Selecting one of the crystals of space group P6_3mc by its band gap

Calculations with PBE in Quantum ESPRESSO search 15 crystals of space group P6_3mc for a band gap of 1.04 eV, within 0.10 eV. One candidate is calculated at a time.

For each candidate, the mean nearest-neighbour distance was calculated earlier. These values appear below.

| candidate | mean nearest-neighbour distance (Å) |
|---|---|
| SiC3 | 1.6548 |
| CdSe | 2.6862 |
| GaIn3N4 | 2.0473 |
| SiGeO4 | 1.6359 |
| Ti2WSiC2 | 2.2076 |
| HfC | 2.1605 |
| SrIn2SbP | 2.8600 |
| Ti2AlMoC2 | 2.2205 |
| Zn2CuO3 | 1.9768 |
| Ba3BPO7 | 1.7920 |
| Si2GeC | 2.0497 |
| SrGeO3 | 2.0484 |
| NbMoCN | 2.1931 |
| WN | 2.1697 |
| HfSiC2 | 1.9583 |

In crystals of space group P6_3mc, the mean nearest-neighbour distance and the band gap mostly move in opposite directions, as earlier results show. Those with a larger mean nearest-neighbour distance thus tend to have a smaller band gap. This guided the search.

1. Ti2WSiC2 is calculated first. Its band gap comes out as 0.00 eV.
2. This is too low. A crystal with a smaller mean nearest-neighbour distance is next. This is Zn2CuO3, with a mean nearest-neighbour distance of 1.9768 Å. It gives 0.00 eV.
3. The result is too low. The next crystal, Ba3BPO7, has a smaller mean nearest-neighbour distance of 1.7920 Å. It yields 3.44 eV.
4. A straight line through the two latest results points to a mean nearest-neighbour distance near 1.9209 Å. HfSiC2 has a mean nearest-neighbour distance of 1.9583 Å, the closest among those left. The result is 1.06 eV.

This is the crystal that was looked for. No further crystals were checked.